Sought: the pressure at which ScAl2 (cubic Laves) has a minimum optical phonon frequency of 175.31 cm⁻¹, within 0.80 cm⁻¹. Calculated with PBEsol in GPAW. Runs are possible only at the following settings: 0, 2.5, 5 and 10 GPa.

The first run, at 0 GPa, gives 158.84 cm⁻¹. Run one, at the limit of the range, gave too low a value, which leaves the settings on one side. Of these, 5 GPa is next and yields 167.79 cm⁻¹. Taking the last two runs as a straight line, the target falls at about 9.2 GPa. The closest setting available, 10 GPa, yields 175.02 cm⁻¹. This is within the tolerance. The search is complete after three runs.